## Tuning the lattice parameter c of TiCu (P4/nmm) through the pressure

Using VASP 6.6.1 and PBE, we look for the pressure at which the calculated lattice parameter c of TiCu (P4/nmm) equals 5.9078 Å, allowing a deviation of 0.0040 Å. The set of possible settings is fixed: runs can be made at 0, 1.5, 3 and 6 GPa, but not at any other value.

Our first run is at 0 GPa, and it comes out at 5.9252 Å. Our current result is too high, and we know that pressure usually shortens the lattice parameters. This tells us which side of the range to search, and the next run, with 1.5 GPa, gives 5.9052 Å. This meets the target of 5.9078 Å within the tolerance, and the search is complete. An interpolation between the runs places the exact value of 5.9078 Å at about 1.30 GPa.